**Change in volume per atom among point defects in crystals that contain tungsten**

Among 10 point defects in crystals that contain tungsten, one with a change in volume per atom of 0.422 %, within 0.090 %, was sought. Candidates were calculated one after another with r2SCAN+D3(BJ), using GPAW.

Below, each candidate is listed with its distance to the site's neighbours, taken from earlier calculations.

```
candidate  crystal structure                      defect  mean distance to neighbours (Å)
VWSe2S2                 P3m1                       25% P                            2.314
WTeSe                 P6_3mc  Sb-doped, cell of 24 atoms                            2.711
W2SeS3                    Cm  As-doped, cell of 36 atoms                            2.526
WMoTeSe3               P-3m1                      25% In                            2.861
TaWSeS3                 P3m1  Sb-doped, cell of 24 atoms                            2.745
W2Te2SeS                P3m1  As-doped, cell of 24 atoms                            2.547
WMo3S8                  Imm2  Nb-doped, cell of 24 atoms                            2.435
NbWSe3S                 P3m1                    16.7% Bi                            2.992
WMoSe2S2                  Pm                       25% P                            2.402
WSe2                P6_3/mmc  Sn-doped, cell of 24 atoms                            2.925
```

In earlier results for point defects in crystals that contain tungsten, those with a larger distance to the site's neighbours tended to have a larger change in volume per atom. Candidates were chosen with this in mind.

The first candidate was WMoTeSe3 with 25% In, whose change in volume per atom came out as 2.381 %.

To bring the value down, WMoSe2S2 with 25% P was calculated next, its distance to the site's neighbours being 2.402 Å and thus smaller. The result was -0.417 %.

From the last two results, a straight line gave a distance to the site's neighbours of about 2.540 Å for the target. As-doped W2Te2SeS, at 2.547 Å, was the nearest remaining crystal and gave 0.058 %.

A straight line through the last two results put the target at a distance to the site's neighbours of about 2.658 Å. Of the remaining candidates, Sb-doped WTeSe came nearest, at 2.711 Å, and it gave 0.497 %.

This was the crystal sought, and the search ended after four runs.